Locating a target formation energy within crystals that contain aluminium

Objective: identify which of 14 crystals that contain aluminium has a formation energy of −0.440 eV/atom, within 0.050 eV/atom. The formation energy is calculated for one candidate at a time with PBEsol in VASP 6.6.1. Table: mean nearest-neighbour distance of each candidate, taken from earlier calculations.

| candidate | structure | mean nearest-neighbour distance (Å) |
|---|---|---|
| Al5Ga3Au4 | P-43m | 2.5957 |
| Al3GaIn2As3N3 | Cm | 2.0826 |
| Al4InSb5 | Cm | 2.6814 |
| Al2InP3 | I-4m2 | 2.4014 |
| Sc3Al2InN6 | C2/m | 2.1073 |
| LaZrAl8 | C2/m | 2.6728 |
| Al3InSb2As2 | Pmm2 | 2.5592 |
| TaAlCu | Cmmm | 2.7354 |
| Y2Sc4AlGaN8 | P1 | 2.1430 |
| TiAl12 | Im-3 | 2.7424 |
| Al4GaSb5 | R3m | 2.6637 |
| AlGa2Au3Te6 | Cm | 2.6406 |
| TiAlRu2 | Heusler | 2.6091 |
| Al3Ga3SbAs3P2 | P31m | 2.4203 |

The choice is guided by earlier results for crystals that contain aluminium: in these, the formation energy is mostly higher where the mean nearest-neighbour distance is larger.

The first candidate is Al3InSb2As2. Its formation energy is −0.198 eV/atom.

To lower the result, Al3Ga3SbAs3P2 is chosen, whose mean nearest-neighbour distance is smaller (2.4203 Å). Its value is −0.349 eV/atom.

From a linear estimate, the target corresponds to a mean nearest-neighbour distance near 2.3366 Å. Al2InP3, with 2.4014 Å, is the nearest remaining choice and gives −0.438 eV/atom.

The value lies within the tolerance around the target of −0.440 eV/atom, so this crystal is the one sought.